Goal: a volume per atom of 14.14 Å³ (tolerance 0.02 Å³) for KHf2BiO6 (Pmm2), by adjusting the strain along [100] under uniaxial stress. Method: PBEsol in VASP. My runs are restricted to a fixed set of settings, namely -1.5, 0, +1.5 and +3 %.

The first run, at 0 %, gave 13.89 Å³. At this point the result is too low. I know that stretching a crystal usually gives it more volume, so the next setting to try is +1.5 %. It gave 14.01 Å³. A straight line through the last two runs reaches the target at about +3.1 %. The nearest available setting is +3 %, which gave 14.14 Å³. The result lies within the tolerance of the target, so no further runs are needed.